## A search of crystals of the Cu3Au type for a chosen density

Calculations with MACE-MPA-0 in MACE are used, one candidate at a time, to find which of 15 crystals of the Cu3Au type reaches a density of 6.06 g/cm³, allowing 0.60 g/cm³. For each candidate, the table gives the mean atomic mass, which is known in advance.

| candidate | mean atomic mass (u) |
|---|---|
| VPd3 | 93 |
| Rh3Ru | 102 |
| NaSn3 | 95 |
| Ni3Ge | 62 |
| Ti3Cu | 52 |
| Al3Au | 69 |
| SrCa3 | 52 |
| Ir3W | 190 |
| VRh3 | 90 |
| CaTl3 | 163 |
| HfRh3 | 122 |
| AuPt3 | 196 |
| ZrIr3 | 167 |
| CoTc3 | 87 |
| ScNi3 | 55 |

Among crystals of the Cu3Au type, a higher mean atomic mass has generally gone together with a higher density in earlier results, which helps to decide which candidate to try.

The crystal CoTc3 comes first, and its density turns out to be 10.85 g/cm³. As the result is too high, the search moves to a lower mean atomic mass and takes Ti3Cu (52 u), which comes out at 5.51 g/cm³. The value is close enough to the target of 6.06 g/cm³, so the search ends with this crystal.